This section looks at the static permittivity of HfO2 (fluorite). We look for the pressure where it equals 38, within 1. All runs use PBE in VASP. The runs are limited to 0, 4, 8 and 12 GPa.

We start at 12 GPa. The result is 29.

The search started at one end of the range, and the result was too low. That leaves only the settings on one side. I chose 4 GPa for the next run. The result was 35.

Fitting a straight line to the last two runs, we expect the target at about 0.0 GPa. We run at 0 GPa, as close as we can get. The result is 39.

So the target of 38 is met within the tolerance. It took three runs.

Table of all runs, in the order they were carried out:

```
pressure (GPa)	static relative permittivity
12	29
4	35
0	39
```